### Finding the pressure that gives Sb (Pm-3m) a chosen change in volume per atom

Calculations with r2SCAN in VASP 6.6.1 determine the pressure that brings the change in volume per atom of Sb (Pm-3m) to -9.86 % within 0.30 %. Of all settings, only 2, 4, 6 and 8 GPa can be used for runs.

First run at 4 GPa gives -5.73 %.

The result is too high, but a single run does not give the direction. At 6 GPa: -7.95 %.

By a straight line through the last two runs, the target lies at about 7.7 GPa. Run at 8 GPa, the nearest available: -9.93 %.

That matches -9.86 % within tolerance, and the search stops here, after three runs.